Screening films that contain oxygen by band gap

Among 10 films that contain oxygen, we look for one with a band gap of 1.178 eV, to within 0.100 eV. Candidates are calculated one after another with PBEsol in VASP 6.6.1. For each candidate, the mean nearest-neighbour distance is already available from previous calculations:

| candidate | crystal structure | film | mean nearest-neighbour distance (Å) |
|---|---|---|---|
| BaSrVO4(001) | – | 13 Å, Ba at the surface | 2.112 |
| InAgO2(11-20) | R-3m | 9.9 Å | 2.067 |
| YZnPO(11-20) | R-3m | 9.6 Å | 2.265 |
| HfO2(001) | P4_2/mnm | 4.8 Å | 1.983 |
| TiO2(100) | I4_1/amd | 5.7 Å | 1.856 |
| InCuO2(11-20) | R-3m | 5.0 Å | 1.883 |
| FeCoNiO3(001) | – | 13 Å, Ni at the surface | 2.056 |
| HfCdAs2O8(100) | I-4m2 | 10.3 Å | 1.792 |
| SiO2(0001) | P3_221 | 10.9 Å | 1.599 |
| In2SiSnO7(010) | Cm | 8.9 Å | 1.840 |

Earlier results for films that contain oxygen show that those with a larger mean nearest-neighbour distance mostly have a smaller band gap. This guides the choice of the next candidate. First candidate: SiO2(0001), with 3.719 eV. Too high. Next is a crystal with a larger mean nearest-neighbour distance, namely HfO2(001) (1.983 Å), which gives 2.570 eV. To lower the result, YZnPO(11-20) is taken next, with a larger mean nearest-neighbour distance of 2.265 Å. It gives 1.189 eV. This crystal meets the target 1.178 eV within the tolerance, so it is the one sought. The search ends after three runs.